In this exercise we ask at which pressure the Fermi velocity of InNi2Bi (P4mm) reaches 5.702 ×10⁵ m/s, within 0.030 ×10⁵ m/s. We answer the question with PBEsol calculations in VASP 6.6.1. The calculations in this exercise can only be run at the following settings: 0, 4, 8, 12 and 16 GPa.

Our first run is at 4 GPa, and it comes out at 5.361 ×10⁵ m/s. That is below the target, but one point is not enough to know in which direction to move. A second run at 12 GPa gives 5.703 ×10⁵ m/s. This meets the target of 5.702 ×10⁵ m/s within the tolerance, and the search is complete.